Finding a crystal with a given mean nearest-neighbour distance among crystals that contain barium

This search goes through 13 crystals that contain barium to find one with a mean nearest-neighbour distance of 3.128 Å, within 0.050 Å. Candidates are calculated one by one with rev-vdW-DF2, using CP2K. For every candidate, the mean atomic mass is already known. It is listed in the table below.

```
candidate             structure  mean atomic mass (u)
Ba2TlPCl2                 P-6m2                  96.8
BaSr4                      R-3m                  97.6
BaLiAs                    P-6m2                  73.1
BaTaO3         cubic perovskite                  73.3
K3BaSe2I                 P4/mmm                  77.1
BaPd2P2                  I4/mmm                  82.4
BaLiBi                    P-6m2                 117.8
BaSrZrTiO6                F-43m                  46.0
Ba2NbInO6                 Fm-3m                  57.8
BaTe                  rock salt                 132.5
Cs2BaSnBr2Cl4            I4/mmm                  82.3
BaZrO2                      R3m                  65.1
Ba4BiP                     Cmcm                 131.5
```

The choice is guided by earlier results for crystals that contain barium. In these, the crystals with a higher mean atomic mass mostly also have a larger mean nearest-neighbour distance.

Starting with BaZrO2, we obtain 2.184 Å.

To raise the result, we choose a higher mean atomic mass. The candidate BaSr4 (97.6 u) gives 4.259 Å.

From the last two results, a straight line points to a mean atomic mass near 79.9 u. Cs2BaSnBr2Cl4 is nearest among those left, with 82.3 u, and gives 3.125 Å.

The result lies within the tolerance around the target, which makes this crystal the answer to the search.